### Finding the shear strain between [11-20] and [1-100] that gives Zn6CdHgS8 (P3m1) a chosen minimum direct gap

At which shear strain between [11-20] and [1-100] does the minimum direct gap of Zn6CdHgS8 (P3m1) reach 1.80 eV within 0.01 eV? Determined by calculations with HSE06@PBE in GPAW 26.7.0. Geometries come from a relaxation with PBEsol. Runs are possible only at 0, +2.25, +4.5 and +6.75 %.

Run 1 at 0 %: 1.84 eV.

The first run used the extreme setting, and its value was too high, so only settings on one side remain. Next is +2.25 %, giving 1.80 eV.

That matches 1.80 eV within tolerance, and the search stops here, after two runs.